Calculations with PBE, performed with VASP, are used to establish at which pressure the lattice parameter c of Ba2TiRuO6 (P4/mmm) comes to 8.0825 Å within 0.0050 Å. The settings open to calculation are restricted to 0, 2, 4 and 6 GPa.

At 0 GPa, the first run yields 8.1178 Å.

Because the current result is too high and pressure usually shortens the lattice parameters, the search proceeds to 2 GPa. The value found there is 8.0833 Å.

The tolerance is thereby met, and no further runs are needed.